## On the choice of shear strain ε_xy for a given shortest interatomic distance of ZnS (zinc blende)

The question addressed is which shear strain ε_xy brings the shortest interatomic distance of ZnS (zinc blende) to 2.334 Å, within 0.001 Å. Answers are obtained from r2SCAN calculations carried out in the unnamed code. Calculations are available only at the following settings: 0, +0.29, +0.57, +0.86, +1.14, +1.43, +1.71 and +2 %.

The search begins at +0.86 %, where the result is 2.330 Å. As the result falls short of the target and its dependence on the setting is not yet known, a second point is taken at +0.57 %, which gives 2.331 Å.

The last two results, joined by a straight line, point to about -0.30 %. Calculation at the nearest available setting, 0 %, returns 2.334 Å. The result lies within the tolerance, so the search is concluded.

For reference, all runs discussed so far are collected below, in chronological order.

\begin{tabular}{lr}
\hline
strain (\%) & shortest distance (Å) \\
\hline
0.86 & 2.330 \\
0.57 & 2.331 \\
0 & 2.334 \\
\hline
\end{tabular}